Search log for MgCr4FeO8 (Imm2): which strain along [100] under uniaxial stress gives a volume per atom of 10.526 Å³, with a tolerance of 0.005 Å³? Each point is a PBE calculation in VASP 6.6.1. We can run at -1.5, -0.75, 0, +0.75 and +1.5 %, with nothing in between.

The search starts at 0 %, which gives 10.555 Å³.

Current result is too high, and stretching a crystal usually gives it more volume. That points to -0.75 %, which comes out at 10.528 Å³.

This meets the tolerance. Search finished.